## Screening crystals that contain chlorine for a target band gap

I want to find which of the 11 crystals that contain chlorine reaches a band gap of 1.0 eV, within 0.2 eV. To answer this I calculate one candidate at a time with revTPSS in VASP. I did not relax the structures in this step. They had been relaxed with r2SCAN beforehand. I start from the mean atomic mass, which is available for all candidates:

```
candidate,structure,mean atomic mass (u)
Co4AsC2Cl,P-6m2,46.27
CsAgCl2,Cmcm,77.92
KClO3,P2_1/m,24.51
Cs2SnCl6,Fm-3m,66.36
Cs2SnPCl,P-6m2,90.19
CsClO4,F-43m,38.73
Cd4CCl4,I4/mmm,67.05
Ca2Br3Cl,Pm,59.22
Cs3Mg3BrCl8,Cm,55.68
CoPtCl6,R-3,58.34
Na2Hf3Cl8,R3m,66.54
```

Earlier results for crystals that contain chlorine show that those with a higher mean atomic mass mostly have a smaller band gap. This relation guides the choice among the candidates. Starting with Na2Hf3Cl8, I obtain a band gap of 0.4 eV. Below the target, so next comes CoPtCl6, whose mean atomic mass is lower at 58.34 u. It gives 1.0 eV. The result meets the target value 1.0 eV, so this is the crystal I was looking for.